For TaWTe2Se2 (P3m1), we searched for the biaxial strain in the (0001) plane yielding a volume per atom of 24.146 Å³ within 0.060 Å³, with each run calculated at the rev-vdW-DF2 level in VASP 6.6.1. Runs can be carried out only at 0, +1, +2 and +3 %, with no intermediate settings.

A first calculation at 0 % gives a value of 23.770 Å³. It is known that stretching a crystal usually gives it more volume. As the value reached so far is too low, the search moves to the side this points to, where +2 % gives 24.517 Å³. The linear estimate based on the last two runs is about +1.0 %, and the closest setting that can be used, +1 %, gives 24.145 Å³. Since this is within the tolerance, the search is complete after three runs.